Goal: a density of 7.623 g/cm³ for Zr2Ni (I4/mcm), within 0.020 g/cm³, by choice of pressure. The runs are done with PBEsol in VASP. The choice of settings is limited to 0, 1.5, 3 and 6 GPa.

At 6 GPa, the first calculation yields 7.873 g/cm³. It is known that pressure raises the density. The value so far is too high, so the next run uses 3 GPa, with a result of 7.713 g/cm³.

The last two runs define a line that meets the target near 1.3 GPa. Running at 1.5 GPa, the nearest setting, gives 7.629 g/cm³. This meets the target of 7.623 g/cm³ within the tolerance, and the search stops.